This search targets an ionisation energy of 8.09 eV, within 0.20 eV, among 12 films that contain oxygen. Each candidate is calculated separately with PBE in CP2K. The table lists the mean nearest-neighbour distance for every candidate, taken from previous calculations.

| candidate | crystal structure | film | mean nearest-neighbour distance (Å) |
|---|---|---|---|
| TiWO4(001) | P2/c | 4.9 Å | 1.87 |
| Ga2O3(0001) | R-3c | 4.5 Å | 1.85 |
| LaTaO4(100) | I-4m2 | 4.0 Å | 1.97 |
| CaMoO4(001) | – | 8 Å, O at the surface | 1.88 |
| HfTiO4(100) | I-4m2 | 3.9 Å | 1.90 |
| YCuO2(11-20) | R-3m | 7.0 Å | 1.92 |
| TaNO(010) | P2_1/c | 10.1 Å | 1.98 |
| SiGeO4(010) | Cmmm | 6.2 Å | 1.80 |
| K3Ca3C3S2O7F3(11-20) | – | 8 Å, S at the surface | 1.81 |
| SiO2(110) | rutile | 12.0 Å | 1.74 |
| CO2(0001) | P3_121 | 4.6 Å | 1.30 |
| ZrO2(001) | rutile | 8.1 Å | 2.02 |

Prior data on films that contain oxygen link a larger mean nearest-neighbour distance with a lower ionisation energy in most cases. This relation directs the search.

The first candidate is YCuO2(11-20), with an ionisation energy of 4.15 eV.

This is too low, so a crystal with a smaller mean nearest-neighbour distance follows: CO2(0001), with 1.30 Å. It gives 9.36 eV.

The result exceeds the target. We turn to SiO2(110), whose mean nearest-neighbour distance is larger at 1.74 Å, and obtain 8.10 eV.

The search concludes with this crystal, which matches the target.